Finding a target elastic constant C12 among crystals of the Cu3Au type

Target: an elastic constant C12 of 81 GPa, within 5 GPa. Candidates: 8 crystals of the Cu3Au type. Method: EAM in LAMMPS, one calculation at a time.

Below is the volume per atom for each candidate, taken from earlier calculations.

```
candidate  volume per atom (Å³)
Co3Au                      12.6
CoCu3                      11.6
Pd3Pt                      14.6
Co3Pd                      12.3
NiAg3                      15.9
Al3Cu                      15.6
MgAg3                      18.2
CoPt3                      13.9
```

For crystals of the Cu3Au type, a larger volume per atom mostly goes with a lower elastic constant C12. We use this to pick the next candidate.

Co3Au is calculated first. It gives 155 GPa.

The result is above the target. So the next pick is Al3Cu, with a larger volume per atom of 15.6 Å³. It gives 84 GPa.

The tolerance is met, so this is the crystal we wanted.